### Searching crystals that contain bromine for a crystal with a target effective electron mass

Goal: an effective electron mass of 0.29 mₑ (tolerance 0.02 mₑ) among 12 crystals that contain bromine. Method: SCAN in VASP, one candidate per run.

Earlier calculations provide the band gap for all candidates. I list them here.

\begin{tabular}{lr}
\hline
candidate & band gap (eV) \\
\hline
CsPbI2Br (P4/mmm) & 1.565 \\
CsSnI2Br (P4/mmm) & 0.373 \\
CsCaBr3 (cubic perovskite) & 5.167 \\
CsGeBr3 (cubic perovskite) & 0.625 \\
CsGeI2Br (P4/mmm) & 0.516 \\
CsCdBr3 (cubic perovskite) & 1.327 \\
RbPbI2Br (P4/mmm) & 1.552 \\
Mg4AsBr3Cl2 (P-62m) & 2.646 \\
CsPbBr3 (Pnma) & 3.183 \\
K2PdBr4 (P4/mmm) & 1.482 \\
CsPbBr3 (cubic perovskite) & 1.899 \\
RbZn2BBr2O3 (R32) & 4.262 \\
\hline
\end{tabular}

Earlier results for crystals that contain bromine show that those with a larger band gap mostly have a larger effective electron mass. I use this to guide the choice.

My first calculation was for RbPbI2Br. It gave 0.17 mₑ. To bring the value up, I picked Mg4AsBr3Cl2, with a larger band gap (2.646 eV), and got 0.29 mₑ. With this result inside the tolerance, I have found the crystal, after two runs.